This brief records a search among 11 crystals of three elements for an elastic constant C11 of 98.90 GPa (tolerance 5.00 GPa). Each candidate is calculated in turn with the unnamed code at the rVV10 level.

Values of the volume per atom, known from earlier calculations, are listed for all candidates below.

| candidate | structure | volume per atom (Å³) |
|---|---|---|
| Ge3SnI8 | R-3m | 38.040 |
| Ge4TeSe3 | R-3m | 26.616 |
| CrCo2S4 | P-42m | 18.992 |
| PtTeSe | P-3m1 | 24.107 |
| Si2SeS3 | P-3m1 | 19.611 |
| MoTeSe | P-3m1 | 23.898 |
| NbMoS4 | P-6m2 | 19.289 |
| Sn3I5Br | P3m1 | 40.379 |
| TaWTe4 | P-3m1 | 27.448 |
| W3MoSe8 | P-6m2 | 21.363 |
| SnBiBr | P3m1 | 31.193 |

Previous calculations on crystals of three elements show that a lower elastic constant C11 is mostly found together with a larger volume per atom. The next candidate is chosen with this in mind.

Si2SeS3 is calculated first. Its elastic constant C11 is 171.66 GPa. The value lies above the target. Moving to a larger volume per atom, the next choice is TaWTe4 (volume per atom: 27.448 Å³), with the result 107.87 GPa. Since the value exceeds the target, the next candidate has a larger volume per atom. This is Ge3SnI8 (38.040 Å³), which yields 35.77 GPa. Being too low, the last result points to a smaller volume per atom. SnBiBr, with 31.193 Å³, is calculated next and gives 37.58 GPa. The search is concluded without success. On the evidence so far, and following the rule that directed the search, a volume per atom between 27.448 Å³ and 31.193 Å³ would be required. No candidate yet untried lies in that interval. The result nearest to it was 107.87 GPa, obtained for TaWTe4.